To find the biaxial strain in the (100) plane that brings the mean nearest-neighbour distance of CdGeAs2 (Aem2) to 2.475 Å (within 0.001 Å), a series of r2SCAN calculations was run in VASP 6.6.1. Only the following settings can be checked: -0.8, 0, +0.8 and +1.6 %.

The first run, at 0 %, gives 2.469 Å.
At this stage the value is too low. Given that stretching a crystal usually moves its atoms apart, +1.6 % is the setting to try. It returns 2.479 Å.
A straight line through the last two runs reaches the target at about +0.96 %. The nearest available setting is +0.8 %, which gives 2.474 Å.
That is within tolerance of the target, so the search stops here.